Using Quantum ESPRESSO with LDA, I determine at which thickness of a film with (110) faces the work function of TiRu (CsCl type) is 4.89 eV, to within 0.01 eV. The set of settings I can compute is fixed to 6.4, 8.6, 10.7 and 12.8 Å, and no other setting can be checked.

I start at 10.7 Å. The result is 4.78 eV. Too low so far. Since a single point does not tell me the direction, I run at 12.8 Å as well and obtain 4.73 eV. I reverse the direction and run at 6.4 Å. It yields 4.89 eV. This is within the tolerance, so I stop here.